The question here is which share of In replaced by Al gives In6SbAs4P (Cm) a Debye temperature of 188.88 K, within 8.00 K. It is answered by a series of SevenNet-0 calculations in SevenNet. Calculations are available only at the settings 0, 33.3, 50, 83.3 and 100 %.

The search begins at 83.3 %, where the result is 297.37 K.

The value is above the target, and one result alone does not indicate the direction to go. A second run at 50 % gives 246.99 K.

From the last two runs, a linear estimate puts the target at roughly 12 %. At 0 %, the nearest setting available, the result is 183.89 K.

Since this value is within the tolerance of the target value, no further runs are needed.